## Setting the density of ScNiSb (half-Heusler) by strain along [001] under uniaxial stress

This search uses PBEsol in GPAW to find out at which strain along [001] under uniaxial stress the density of ScNiSb (half-Heusler) comes to 6.88 g/cm³, within 0.01 g/cm³. The available settings are limited to -2.4, -1.2, 0, +1.2 and +2.4 %.

The search opens with a run at 0 %. The result is 6.84 g/cm³. So far the result is too low, and stretching a crystal usually lowers its density. That points to -2.4 %, and the run there gives 6.93 g/cm³.

The last two runs, joined by a straight line, suggest about -1.1 %. At -1.2 %, the nearest setting on offer, the result is 6.89 g/cm³. That falls within tolerance, which finishes the search in three runs.

For reference, the runs described so far are collected below in the order in which they were made.

```
strain (%)  density (g/cm³)
0                      6.84
-2.4                   6.93
-1.2                   6.89
```